The aim here is to find at which pressure the band gap of SiO2 (P3_221) comes to 6.200 eV, within 0.040 eV. I answer this with rVV10 calculations in Quantum ESPRESSO 7.5. Before these calculations, I had relaxed all structures with r2SCAN. Calculations can be carried out only at the following settings: 0, 4, 8 and 12 GPa.

I began at 0 GPa and obtained 5.630 eV. My first run, at an end of the range of settings, fell short of the target. With every remaining setting on one side of it, I continued with 8 GPa and obtained 6.217 eV. This lies within the tolerance around the target of 6.200 eV, so I ended the search after two runs. Between the computed settings, 6.200 eV would be reached exactly at approximately 7.77 GPa.